The aim was to find the strain along [100] under uniaxial stress for which ZrHfTiN3 (Imm2) has a uniaxial stress of 2.1 GPa, to a tolerance of 0.5 GPa. Calculations were carried out with SevenNet-l3i5 in SevenNet. Runs are available at -1.5, -0.75, +0.75 and +1.5 % and at no other settings.

At +1.5 %, the initial run gave a value of 4.4 GPa. The next setting, -0.75 %, was selected on physical grounds: the value so far was too high, and more stretching needs more tensile stress. This run gave -2.3 GPa. A linear estimate based on the last two runs places the target near +0.73 %. We therefore calculated at +0.75 %, the closest available setting, and obtained 2.2 GPa. The result is within the tolerance, and no further runs were needed. In total the search took three runs.